**Search for a target formation energy in a set of crystals of three elements**

Among 9 crystals of three elements, a crystal with a formation energy of −2.1844 eV/atom, within 0.0900 eV/atom, is sought. The candidates are calculated individually with SevenNet-0 in SevenNet 0.13.0.

The mean nearest-neighbour distance of each candidate is known from earlier calculations and is listed below.

| candidate | structure | mean nearest-neighbour distance (Å) |
|---|---|---|
| TaW2Mo | F-43m | 2.78 |
| GaAuO2 | P3m1 | 1.98 |
| LiZnF3 | Pnma | 1.98 |
| BePt2Si | Heusler | 2.56 |
| SiGeO4 | Cmmm | 1.82 |
| Zr3TiO8 | Pmm2 | 2.01 |
| Lu3ZrS4 | Pm-3m | 2.67 |
| Ru6Si2B | P-62m | 2.35 |
| LaPd2Si2 | I4/mmm | 2.62 |

Among crystals of three elements, a larger mean nearest-neighbour distance has in earlier results mostly gone together with a higher formation energy. The search makes use of this tendency. The search starts with Ru6Si2B, and the result is −0.3468 eV/atom. Being too high, the last result points to a smaller mean nearest-neighbour distance. SiGeO4, with 1.82 Å, is calculated next and gives −2.1289 eV/atom. With this result inside the tolerance, the crystal is identified and the search stops.